Which of 8 crystals with the wurtzite structure has a minimum direct gap of 3.2 eV, within 0.2 eV? To find out, we calculate the minimum direct gap with r2SCAN+rVV10 in VASP 6.6.1, one candidate at a time. We can start from earlier results, which give the following values of mean nearest-neighbour distance for the candidates.

| candidate | mean nearest-neighbour distance (Å) |
|---|---|
| PbO | 2.3442 |
| SiGe | 2.3956 |
| AlN | 1.8849 |
| ZnSe | 2.4442 |
| GaN | 1.9451 |
| InP | 2.5465 |
| AlP | 2.3636 |
| BN | 1.5611 |

For crystals with the wurtzite structure, earlier results show that mean nearest-neighbour distance and minimum direct gap tend to move in opposite directions: a larger mean nearest-neighbour distance mostly means a smaller minimum direct gap. We use this to pick the next candidate.

Our first calculation, for BN, gives 8.9 eV. The result is above the target, so we turn to a crystal with a larger mean nearest-neighbour distance, namely PbO (2.3442 Å), which gives 2.1 eV. That is too low, so the next pick has a smaller mean nearest-neighbour distance: GaN, at 1.9451 Å. It gives 2.3 eV. The result is below the target, so we turn to a crystal with a smaller mean nearest-neighbour distance, namely AlN (1.8849 Å), which gives 4.9 eV. The trail ends here without a match. The pattern in the data points to a mean nearest-neighbour distance somewhere between 1.8849 Å and 1.9451 Å, but no candidate that is still untested lies in that range. Of the crystals we did try, GaN came nearest, with 2.3 eV.